Target for this search: a minimum direct gap of 2.89 eV, within 0.07 eV, among 14 crystals of space group P3m1 that contain sulfur. Candidates are calculated in turn with HSE06@PBE in GPAW 26.7.0. All structures come from an earlier relaxation with PBE+D3(BJ).

Below, each candidate is listed with its known mean atomic mass.

| candidate | mean atomic mass (u) |
|---|---|
| Mo2TeSe2S | 84.9 |
| Ga3In5Se6S2 | 82.6 |
| Al4SeS3 | 35.4 |
| AlGaIn2Se3S | 74.4 |
| ZrHfSn2S8 | 63.6 |
| AlGaSeS | 51.9 |
| Sn3Se2S4 | 71.4 |
| Zr2Hf2Se5S3 | 85.9 |
| Al8Se7S | 50.0 |
| Zr5SeS9 | 54.9 |
| MgPbSeS | 85.6 |
| WMoTe2S2 | 99.9 |
| ZrSnS4 | 56.4 |
| Hf4SeS7 | 84.8 |

Guiding the choice is a rule from earlier results for crystals of space group P3m1 that contain sulfur: as mean atomic mass rises, minimum direct gap mostly falls.

Starting with Ga3In5Se6S2, the calculation gives 1.16 eV. Too low. Next is Al4SeS3, whose mean atomic mass of 35.4 u is lower, with a result of 3.11 eV. Since the result is too high, Al8Se7S is chosen next for its higher mean atomic mass of 50.0 u, and it gives 2.93 eV. This crystal is the one that was looked for, and the search ends here.